Target: a band gap of 0.4 eV, within 0.1 eV, among 11 crystals that contain selenium. Calculations run one candidate at a time, with AM05 in Quantum ESPRESSO 7.5. Structures were relaxed beforehand with PBEsol. The mean atomic mass is already known for every candidate and is listed below.

```
candidate   structure  mean atomic mass (u)
Hg3Se2        P-42_1m                   152
AlPSe4            I-4                    62
Mg6TeSe4S        P3m1                    52
Zn5Se4S           R3m                    67
LaSeO            Cmce                    78
La2ScFeSe6      Fm-3m                    85
Pd3Bi2Se2        C2/m                   128
SnPb4Te4Se        R3m                   154
NaInSe2          R-3m                    74
Hg6TeSe4S        P3m1                   140
La4Se3SO4          Cm                    74
```

Earlier results for crystals that contain selenium show that those with a higher mean atomic mass mostly have a smaller band gap. This guides the choice. NaInSe2 is calculated first and gives 1.0 eV. Since the value is too high, Pd3Bi2Se2 is tried next for its higher mean atomic mass of 128 u. It gives 0.0 eV. Since the value is too low, La2ScFeSe6 is tried next for its lower mean atomic mass of 85 u. It gives 0.0 eV. That is below the target, so the next candidate should have a lower mean atomic mass: LaSeO, whose mean atomic mass is 78 u. It gives 0.4 eV. Found after four runs: this crystal is within the tolerance of the target value.